Using SevenNet-l3i5 in SevenNet, we calculate the shear modulus of 13 crystals that contain vanadium in sequence until one reaches 112.8 GPa within 3.0 GPa.

Previous calculations provide the following values of formation energy for the candidates:

| candidate | formation energy (eV/atom) |
|---|---|
| Hf2Ti2VN5 (Imm2) | -1.6116 |
| NbV2B6 (R-3m) | -0.6978 |
| Y2V2AlSb (Amm2) | -0.2941 |
| VMoC (P3m1) | -0.3032 |
| Ta2V3C5 (P-6m2) | -0.2223 |
| Hf3VN4 (Pm-3m) | -1.5887 |
| TaVMoC3 (P3m1) | -0.3262 |
| VGaGe (Fdd2) | -0.2212 |
| TaVCo6 (P-6m2) | -0.2233 |
| VCd2Ge (P4/mmm) | 0.2264 |
| VZn3 (Cu3Au type) | -0.0497 |
| Ti2TaVSi8 (C222) | -0.5295 |
| TiV2MoN4 (P-3m1) | -1.0274 |

Prior data on crystals that contain vanadium link a higher formation energy with a lower shear modulus in most cases. This relation directs the search.

We start with VMoC, which gives 72.3 GPa. To raise the result, the search moves to a lower formation energy with TiV2MoN4 (-1.0274 eV/atom), which gives 68.8 GPa. Contrary to the expected trend, TiV2MoN4 moves the result away from the target. The formation energy is clearly not the whole story. To raise the result, the search moves to a lower formation energy with Hf2Ti2VN5 (-1.6116 eV/atom), which gives 109.8 GPa. With the target of 112.8 GPa met, this crystal is the one sought, found after three runs.